Calculations with HSE06+D3(BJ) in VASP 6.6.1 were made, one candidate at a time, to find which of 10 crystals that contain arsenic had a band gap of 2.12 eV within 0.08 eV. Relaxation of the structures had been done with PBEsol, ahead of the calculations listed here.

Known values of the mean atomic mass for the candidates were as follows:

```
candidate           mean atomic mass (u)
InAs (wurtzite)                     94.9
Al3SbAs4 (P-43m)                    62.8
AlInSbAs (P3m1)                     84.6
Al3InSbAs3 (Ima2)                   67.8
AlAs (zinc blende)                  51.0
Ga2SbAs (P3m1)                      84.0
Al5As4P (Imm2)                      46.6
In4SbAs2P (R3m)                     95.2
AlGa5As6 (P3m1)                     68.8
AlBSbAs (R3m)                       58.6
```

Among crystals that contain arsenic, earlier results had shown that the band gap was mostly smaller where the mean atomic mass was higher. The candidates were picked with this in mind.

The first candidate was AlBSbAs, with a band gap of 1.29 eV. This was too low, so a crystal with a lower mean atomic mass came next: Al5As4P, whose mean atomic mass was 46.6 u. It gave 2.10 eV. This was the crystal that was sought, and the search stopped after two runs.